This search looks for the share of Si replaced by Ge that brings the distance to the site's neighbours of HfTiMo2Si4 (Pmm2) to 2.8505 Å. A deviation of up to 0.0020 Å is accepted. All runs use PET-OMAD-S in UPET. Runs were possible only at the settings 0, 6.25, 12.5 and 25 %.

The first run, at 12.5 %, gives 2.8602 Å.

The value exceeds the target. A second run at 6.25 % is needed to find the direction. It yields 2.8516 Å. The result falls within the tolerance. In total, the search took two runs.